# Finding a target mean nearest-neighbour distance among crystals that contain platinum

We search 12 crystals that contain platinum for a mean nearest-neighbour distance of 2.32 Å, within 0.01 Å. The calculations use SevenNet-0 in SevenNet. One candidate is done at a time. The table gives the mean atomic mass, known for all candidates.

```
candidate    structure  mean atomic mass (u)
Co7PtSi4          Pmm2                 60.00
CoNi2Pt12         I4/m                167.82
Zr6ZnPt           Pm-3                100.98
Nb3Pt            Pm-3n                118.45
Fe3Pt       Cu3Au type                 90.65
MnNiPtRu          Pmmm                102.45
Al2Pt8Te        P4/mmm                158.38
PdPtS2           P-3m1                 91.41
SrCuPt            Imma                115.42
Al8CuPtIr2        C222                 71.58
AgAuPt2           Pmm2                173.75
Au3Pt       Cu3Au type                196.50
```

In crystals that contain platinum, the mean nearest-neighbour distance is mostly larger where the mean atomic mass is higher. Earlier results show this, and we use it to choose.

First candidate: Zr6ZnPt, giving 2.81 Å.

Since the result is too high, the next candidate has a lower mean atomic mass. This is Co7PtSi4, with 60.00 u. Its result: 2.32 Å.

This crystal matches the target 2.32 Å. The search stops after two runs.